## A target formation energy among crystals of space group P-62m

For 11 crystals of space group P-62m, SCAN calculations in VASP 6.6.1 determine the formation energy one crystal at a time until one matches -0.30 eV/atom within 0.05 eV/atom.

The table below shows the volume per atom of each candidate, as found in earlier calculations.

```
candidate	volume per atom (Å³)
Sc3Al3Ga2Ru	17.45
Nb6As5P	17.27
Sc6FeSb2	21.67
MoN	10.78
Mg4AsBr3Cl2	26.21
LiY3Te2S3	38.50
Ta6As5P	16.77
Mo6As5P	15.58
Sc3Al3Ga2Ir	17.40
Mg4AsCl5	24.67
TaC	11.99
```

Earlier results for crystals of space group P-62m show that those with a larger volume per atom mostly have a lower formation energy. This guides the choice among the candidates.

First, we calculate Ta6As5P and obtain -0.61 eV/atom. The result falls short of the target. We pick TaC, with a smaller volume per atom of 11.99 Å³, and obtain -0.14 eV/atom. A straight line through the last two results puts the target at a volume per atom of about 13.62 Å³. Among the remaining candidates, Mo6As5P comes nearest (15.58 Å³), and it gives -0.32 eV/atom. This crystal meets the target, and the search ends.